# Finding the biaxial strain in the (001) plane that gives SrO (rock salt) a chosen isotopically pure lattice thermal conductivity at 300 K

Calculations with PBEsol in Quantum ESPRESSO seek the biaxial strain in the (001) plane at which the isotopically pure lattice thermal conductivity at 300 K of SrO (rock salt) equals 10.0 W/(m K), within 0.3 W/(m K). Runs can be made at 0, +0.75, +1.5 and +2.25 % only.

At 0 %, the first result is 12.1 W/(m K). A result that is too high at an extreme setting leaves settings on one side only. The search therefore continued with +1.5 %. This run gave 8.3 W/(m K). A straight line through the last two runs reaches the target at about +0.83 %. The nearest available setting is +0.75 %. It gives 10.2 W/(m K). The result lies within the tolerance. No further runs were needed.